Among 9 crystals that contain carbon, we look for one with a density of 5.08 g/cm³, within 0.20 g/cm³. The density is calculated with PBE in GPAW for one candidate after another.

We start from the mean atomic mass of the candidates, known in advance and given in the following table.

```
candidate           mean atomic mass (u)
TaNb2C3 (P-3m1)                    67.13
HfSi4C5 (Imm2)                     35.09
TiVC2 (Imma)                       30.71
Cd3Sn3B2C2 (P-6m2)                 73.90
Sc2CS (R3m)                        33.50
VSiSnC (Pmm2)                      52.44
Ge2Pb3C (I-4m2)                   129.81
SiGeC2O8 (P1)                      21.06
Si4SnC5 (I-4m2)                    29.11
```

We let earlier results for crystals that contain carbon guide the choice. In those, a higher mean atomic mass mostly came with a higher density.

Starting with Cd3Sn3B2C2, we obtain 6.75 g/cm³. Since we are above the target, we choose a crystal with a lower mean atomic mass. VSiSnC, at 52.44 u, gives 5.15 g/cm³. That is close enough to the target of 5.08 g/cm³, so this crystal is our answer.